**Sc2GeTe2Se2 (I-4m2): finding the right share of Sc replaced by Sb for a target lattice parameter a**

We want the lattice parameter a of Sc2GeTe2Se2 (I-4m2) at 8.41 Å, within 0.02 Å, and need the share of Sc replaced by Sb that gets us there. Method: PBE, program: CP2K. The available settings are limited to 0, 25, 50, 75 and 100 %, and the answer must be sought among these.

Run 1 at 75 % gives 8.34 Å. Below target. A second run at 50 % should show the direction. It gives 8.22 Å. A straight line through the last two runs hits the target at about 90 %. The nearest available setting is 100 %, which gives 8.42 Å. Close enough to 8.41 Å, so we're done.